**Finding the biaxial strain in the (0001) plane that gives Ga2InBi3 (P3m1) a chosen strain normal to the plane**

The question is which biaxial strain in the (0001) plane brings the strain normal to the plane of Ga2InBi3 (P3m1) to -0.79 %, within 0.10 %. Calculations with PBE in GPAW 26.7.0 answer it. The available settings are -1.6, -0.8, +0.8 and +1.6 %. No others can be run.

The search starts at +1.6 %. The result is -1.02 %. So far the result is too low. Since a crystal that is stretched in a plane usually gets thinner across it, the next setting is -0.8 %. It gave 0.54 %. One result is above the target, the other below: at -0.8 % and +1.6 %. The next run, at +0.8 %, lies between them. It yields -0.52 %. The results for +0.8 % and +1.6 % straddle -0.79 %. These settings are neighbours. Neither result is close enough. +1.6 % gives the nearest value, -1.02 %. A straight line between the two results meets the target near +1.23 %.